This entry determines the biaxial strain in the (0001) plane at which AlSb (wurtzite) attains a minimum direct gap of 1.080 eV, within a tolerance of 0.040 eV. The calculations use PBE and were run in VASP. Only the settings -2.4, -1.2, 0, +1.2 and +2.4 % are accessible to calculation.

At 0 %, the starting point, the result is 0.930 eV. As the result is too low and its dependence on the setting is not yet known, a second run is carried out at -1.2 %. The value obtained is 1.098 eV. This result agrees with the target of 1.080 eV within the tolerance, and the search ends after two runs. An interpolation between the runs places the exact value of 1.080 eV at approximately -1.07 %.